For Ti (hcp), the pressure is sought at which the basal-plane Drude plasma energy equals 4.28 eV within a tolerance of 0.02 eV. The basal-plane Drude plasma energy is calculated with PBEsol using VASP. Calculations are available only at 0, 4, 8, 12 and 16 GPa.

Initially, a run is made at 0 GPa. It returns 3.94 eV. A value that is too low at the very edge of the range leaves only one direction open. Accordingly, 4 GPa is tried next, with a result of 4.03 eV.

The last two results, joined by a straight line, point to about 15.1 GPa. The nearest available setting is used, at 16 GPa, and gives 4.28 eV. With this result inside the tolerance, the search is complete after three runs.